At which biaxial strain in the (001) plane does the volume per atom of AlGaAsN (Pmm2) reach 16.78 Å³, within 0.02 Å³? We answer this with PBE calculations in CP2K 2026.2. Only the settings 0, +0.75, +1.5 and +2.25 % are admissible for the calculations.

The search begins at +0.75 %, with a result of 16.82 Å³. 0 % is chosen next because the value is too high and stretching a crystal usually gives it more volume. This run gives 16.72 Å³. No available setting meets the tolerance. The target 16.78 Å³ falls between the results for 0 % and +0.75 %, of which +0.75 % comes closest at 16.82 Å³, and a straight line between them reaches the target near +0.45 %.